At which pressure does the mean nearest-neighbour distance of RuB4 (Pnnm) come to 1.815 Å, within 0.001 Å? We answer this with MACE-MPA-0 calculations in MACE. Runs are available at 0, 2, 4, 6 and 8 GPa and at no other setting.

The first run, at 0 GPa, gives 1.826 Å. The value so far is too high. Since pressure usually brings the atoms closer together, the search moves to 4 GPa, which gives 1.820 Å.

Drawing a straight line through the last two results places the target near 7.3 GPa. We take 8 GPa, the nearest setting we can use, and obtain 1.815 Å. With this the search reaches 1.815 Å within the tolerance and stops.